The task is to find the pressure at which Ga7CCl12 (R-3) has a lattice parameter a of 12.234 Å, within 0.040 Å. Calculations with PBE in GPAW provide the answer. You can run the calculation only at 0, 2, 4 and 8 GPa.

A first calculation at 4 GPa gives 12.548 Å. The current value is too high. From physics we know that pressure usually shortens the lattice parameters, so 8 GPa is the sensible next choice. It yields 12.258 Å. With this result the search is complete.